Searching films with (110) faces that contain oxygen for a target ionisation energy

Among 14 films with (110) faces that contain oxygen, we want one whose ionisation energy comes to 3.166 eV, within 0.200 eV. Calculations run one candidate at a time with PBEsol in Quantum ESPRESSO.

For each candidate, the mean nearest-neighbour distance from earlier calculations is as follows.

| candidate | crystal structure | film | mean nearest-neighbour distance (Å) |
|---|---|---|---|
| TaCrO4(110) | I4_1md | 4.7 Å | 1.869 |
| ScAsO4(110) | I4_1/amd | 7.1 Å | 1.787 |
| ZrO2(110) | I4_1/amd | 7.1 Å | 1.993 |
| Si2N2O(110) | Cmc2_1 | 4.7 Å | 1.637 |
| KTi2AlO6(110) | Amm2 | 6.4 Å | 1.835 |
| Zn2SO(110) | P4/mmm | 4.7 Å | 2.140 |
| BaO(110) | rock salt | 9.8 Å | 2.601 |
| Ba2YNbO6(110) | Fm-3m | 11.9 Å | 2.149 |
| PbO2(110) | rutile | 10.6 Å | 2.135 |
| RbAuO(110) | I4/mmm | 14.0 Å | 2.278 |
| TiO2(110) | rutile | 13.0 Å | 1.863 |
| Mg2P2O7(110) | C2/m | 10.0 Å | 1.626 |
| Na2ZnGeO4(110) | C222_1 | 10.9 Å | 1.898 |
| Zn3SO2(110) | Cmc2_1 | 5.1 Å | 1.966 |

For films with (110) faces that contain oxygen, earlier calculations suggest that the mean nearest-neighbour distance and the ionisation energy tend to move in opposite directions: a larger mean nearest-neighbour distance mostly means a lower ionisation energy. That guides which candidate to try. To start, we calculate PbO2(110) and get 7.293 eV. The result is too high, so the next mean nearest-neighbour distance should be larger. BaO(110) has 2.601 Å. It gives 2.663 eV. Below the target. RbAuO(110) has a smaller mean nearest-neighbour distance, 2.278 Å, and gives 3.300 eV. This crystal meets the requirement, which finishes the search after three runs.